In this protocol the formation energy of 12 crystals of space group R-3c is calculated one crystal after the other with PBEsol in GPAW 26.7.0 until one of them reaches -0.95 eV/atom within 0.10 eV/atom. The table below gives, for each candidate, the mean nearest-neighbour distance obtained in earlier calculations.

| candidate | mean nearest-neighbour distance (Å) |
|---|---|
| Fe2S3 | 2.2173 |
| Li2Br3 | 2.5940 |
| Fe2O3 | 1.8797 |
| NbAl5 | 2.7392 |
| Al2O3 | 1.8686 |
| CaNbO3 | 2.0833 |
| Fe2Se3 | 2.3487 |
| Bi2O3 | 2.2586 |
| AgSbO3 | 2.0636 |
| YCoO3 | 1.9612 |
| ZnSiO3 | 1.7016 |
| CaCO3 | 1.5034 |

For crystals of space group R-3c, earlier results indicate that a larger mean nearest-neighbour distance mostly comes with a higher formation energy, so the next candidate is picked accordingly. We begin with ZnSiO3, and the calculation gives -1.92 eV/atom. The result is below the target, so we continue with AgSbO3, a candidate with a larger mean nearest-neighbour distance (2.0636 Å), and obtain -0.95 eV/atom. That agrees with the target of -0.95 eV/atom closely enough, so this is the crystal in question, and the search stops.